This entry records the search for the biaxial strain in the (0001) plane at which the minimum direct gap of MgCN2 (R-3m) reaches 4.48 eV, within 0.02 eV. Each run is a BLYP calculation performed in VASP. Calculations are available only at the following settings: -1.2, 0, +1.2 and +2.4 %.

The first run, at 0 %, gives 4.68 eV.

Being too high, this value calls for a second run, since the direction cannot be inferred from one point. At +1.2 % the result is 4.58 eV.

From the last two runs, a linear estimate puts the target at about +2.4 %. Of the settings available, +2.4 % lies closest, and there the result is 4.47 eV.

With this result inside the tolerance, the search is complete after three runs.